On the share of Ti replaced by Nb required for a prescribed volume per atom of TiAl3 (Cu3Au type)

For TiAl3 (Cu3Au type), the share of Ti replaced by Nb is sought that yields a volume per atom of 15.60 Å³, with a tolerance of 0.02 Å³. Answers are obtained from MACE-MPA-0 calculations carried out with MACE. The available runs are restricted to settings of 0, 25, 50, 75 and 100 %.

We begin at 50 %, which gives 15.68 Å³. Because the value is too high and one run alone does not reveal which way to proceed, a second calculation at 75 % is carried out. It returns 15.79 Å³. A linear estimate based on the last two runs places the target near 32 %. The closest available setting is 25 %, which yields 15.59 Å³. With this result inside the tolerance, the search is complete after three runs in total.